Here we have 13 crystals of space group P4_2/mnm, and we want the one whose volume per atom is 22.3 Å³, give or take 0.5 Å³. The volume per atom of each candidate gets calculated with PBEsol in VASP 6.6.1, one after the other. The table gives the mean atomic mass for all the candidates, known beforehand.

| candidate | mean atomic mass (u) |
|---|---|
| CdSe | 96 |
| Li2MnF6 | 20 |
| Tl3Co | 168 |
| Nb2WO6 | 52 |
| LuNi4As2 | 80 |
| In3Co | 101 |
| HfNb2O6 | 51 |
| Li2MoF6 | 25 |
| Ta | 181 |
| TiSe2 | 69 |
| ScN | 29 |
| CuO | 40 |
| Nb2CoO6 | 38 |

So for crystals of space group P4_2/mnm, earlier results say the mean atomic mass and the volume per atom mostly rise together. A higher mean atomic mass tends to mean a larger volume per atom, and we pick on that basis.

The search opens with Li2MoF6, with a volume per atom of 11.1 Å³.

This undershoots. The search turns to In3Co, whose mean atomic mass is higher at 101 u. The result is 20.1 Å³.

The result lies below the target. The next candidate therefore has a higher mean atomic mass, namely Tl3Co at 168 u, and gives 22.4 Å³.

This is the crystal that meets 22.3 Å³, and we stop.